**The pressure at which NaCl (rock salt) reaches a given minimum direct gap**

The runs below search for the pressure that gives NaCl (rock salt) a minimum direct gap of 5.20 eV, allowing 0.03 eV either way. They were done with PBE in GPAW. Calculations exist at 0, 1, 2, 3 and 4 GPa. Settings in between were not run.

Starting at 0 GPa, the calculation gives 5.04 eV. The search started at one end of the available settings. That first value is too low, so the remaining candidates all lie on one side, and 2 GPa comes next. Its result is 5.32 eV.

Following a straight line through the two most recent runs, the target would be met at roughly 1.1 GPa. At 1 GPa, the nearest setting, the result is 5.18 eV. Since this falls within the tolerance, the search is complete.